Search among 10 crystals that contain yttrium for a volume per atom of 14.100 Å³, within 0.200 Å³. Each volume per atom is calculated separately, with SevenNet-0 in SevenNet 0.13.0.

Known beforehand: the mean atomic mass of every candidate.

\begin{tabular}{lrr}
\hline
candidate & structure & mean atomic mass (u) \\
\hline
YVRu2 & P4/mmm & 85.50 \\
LuYSn6 & P4/mmm & 122.02 \\
LaLuY2O6 & P3m1 & 58.77 \\
YSc2B2N5 & Immm & 27.05 \\
YScSi2O7 & C2/c & 27.46 \\
YIn3O6 & Pm & 52.94 \\
TbY2ClO4 & P4/mmm & 54.52 \\
Y2ScInN4 & Pmmm & 49.20 \\
YSc2In2N5 & Imm2 & 47.85 \\
YAlN2 & P3m1 & 35.98 \\
\hline
\end{tabular}

In crystals that contain yttrium, the volume per atom is mostly larger where the mean atomic mass is higher. Earlier results show this, and we use it to choose. The search begins with YVRu2, whose volume per atom is 16.510 Å³. The last result is too high. So a crystal with a lower mean atomic mass is next: LaLuY2O6, with 58.77 u. It gives 14.229 Å³. The tolerance is met, so this is the crystal we wanted.